**Finding the pressure that gives GeSnO4 (Cmmm) a chosen lattice parameter b**

Goal: a lattice parameter b of 6.5688 Å for GeSnO4 (Cmmm), within 0.0050 Å, by choosing the pressure. Method: rev-vdW-DF2, run in CP2K 2026.2. Only the settings 0, 2.5, 5 and 7.5 GPa are open to us.

First run: at 7.5 GPa, the result is 6.5394 Å.

At this point the value is too low. A known fact helps here: pressure usually shortens the lattice parameters. It points the search toward 5 GPa. The value for 5 GPa is 6.5721 Å.

The target was 6.5688 Å. This result lies within the tolerance, so we stop after two runs.

Interpolation gives about 5.25 GPa as the setting for exactly 6.5688 Å.